**Which shear strain between [001] and [110] brings GaP (zinc blende) to the wanted band gap**

You wanted to know at which shear strain between [001] and [110] GaP (zinc blende) has a band gap of 2.40 eV, to within 0.02 eV. I ran N12-SX in VASP at several settings to find out. For the geometries, I used structures relaxed with r2SCAN. Runs are possible at 0, +1.5, +3 and +4.5 % and at no setting in between.

Starting at +4.5 %, the calculation gave 2.16 eV.

Because the starting run was at the edge of the settings and fell short, the candidates narrowed to one side. Running +1.5 % gave 2.41 eV.

This lands close enough to the target of 2.40 eV, and the search ended after two runs.

Interpolating between the runs, exactly 2.40 eV would be reached at about +1.62 %.